This record addresses the following question: which of 13 crystals that contain aluminium has a volume per atom of 11.744 Å³, within 0.800 Å³? The volume per atom is calculated for one candidate at a time with HSE06 in VASP.

The following table gives the known mean atomic mass for all candidates.

```
candidate                  mean atomic mass (u)
LaAlO3 (cubic perovskite)                    43
ScAlN2 (P4/mmm)                              25
AlTlSe2 (I4/mcm)                             97
AlAgS2 (P3m1)                                50
AlGa3In6P10 (C2)                             62
Al3BP4 (Amm2)                                27
AlGaAg2O4 (P-6m2)                            47
AlGaAg2Te4 (Pc)                             103
AlSb (zinc blende)                           74
MgAlGaO4 (Imma)                              26
Al2SbAs (P-3m1)                              63
Mg2AlCuSe4 (I-42m)                           57
Al2Ga2Sb3P (Cmm2)                            74
```

Earlier results for crystals that contain aluminium show that those with a higher mean atomic mass mostly have a larger volume per atom. This guides the choice of the next candidate.

The first calculation, for MgAlGaO4, yields 9.902 Å³. This result is too low. A crystal with a higher mean atomic mass is therefore next. This is LaAlO3, with a mean atomic mass of 43 u. It gives 10.773 Å³. On a straight line through the last two points, the target corresponds to a mean atomic mass of approximately 62 u. The nearest remaining crystal, AlGa3In6P10 (62 u), gives 23.427 Å³. A linear estimate from the last two results places the target near a mean atomic mass of 44 u. The closest remaining candidate is AlGaAg2O4, at 47 u, which yields 11.558 Å³. This crystal is the one that was sought, and the search ends here.